## Crystals that contain scandium: identification of a crystal with a specified minimum direct gap

A crystal with a minimum direct gap of 1.521 eV (tolerance 0.100 eV) is sought among 17 crystals that contain scandium. Each candidate is calculated in turn, using PBEsol in VASP. Values of formation energy for the candidates are known from earlier calculations and are given in the following table.

```json
[
  {"candidate": "LuY2ScO6", "structure": "I-42m", "formation energy (eV/atom)": -2.9993},
  {"candidate": "LuScAlInO6", "structure": "R3", "formation energy (eV/atom)": -2.9428},
  {"candidate": "Sc4AsN3", "structure": "Cm", "formation energy (eV/atom)": -1.4871},
  {"candidate": "Sc2Sb2Te3S3", "structure": "Cm", "formation energy (eV/atom)": -0.7876},
  {"candidate": "LaYSc2O6", "structure": "Cm", "formation energy (eV/atom)": -3.5463},
  {"candidate": "LaY2Sc3O9", "structure": "Cm", "formation energy (eV/atom)": -3.5443},
  {"candidate": "YSc2AlO6", "structure": "P-6m2", "formation energy (eV/atom)": -3.3144},
  {"candidate": "La2ScGaO6", "structure": "Fm-3m", "formation energy (eV/atom)": -3.1211},
  {"candidate": "Sc2GaInN4", "structure": "R-3m", "formation energy (eV/atom)": -1.0053},
  {"candidate": "Sc2InBN4", "structure": "R-3m", "formation energy (eV/atom)": -0.5809},
  {"candidate": "Lu2ScAlO6", "structure": "R-3", "formation energy (eV/atom)": -3.4422},
  {"candidate": "LiScO2", "structure": "P4_12_12", "formation energy (eV/atom)": -2.9243},
  {"candidate": "Sc2Al3In2N7", "structure": "R3m", "formation energy (eV/atom)": -1.0422},
  {"candidate": "Sc2SnPbO6", "structure": "R-3", "formation energy (eV/atom)": -2.4624},
  {"candidate": "LaYSc2O6", "structure": "Fm-3m", "formation energy (eV/atom)": -3.3067},
  {"candidate": "Sc5AlN6", "structure": "R32", "formation energy (eV/atom)": -1.8166},
  {"candidate": "YScO3", "structure": "P3m1", "formation energy (eV/atom)": -3.5819}
]
```

Among crystals that contain scandium, earlier results indicate that a higher formation energy mostly goes with a smaller minimum direct gap. The choice of candidates was guided by this.

First run, LaY2Sc3O9: minimum direct gap 3.418 eV. Since the result is too high, Sc4AsN3 follows, its formation energy being higher at −1.4871 eV/atom. It gives 1.392 eV. By the linear estimate, the formation energy should be about −1.6181 eV/atom. Nearest among the remaining crystals: Sc5AlN6, −1.8166 eV/atom, giving 1.556 eV. The crystal sought is therefore this one. No further candidates were examined.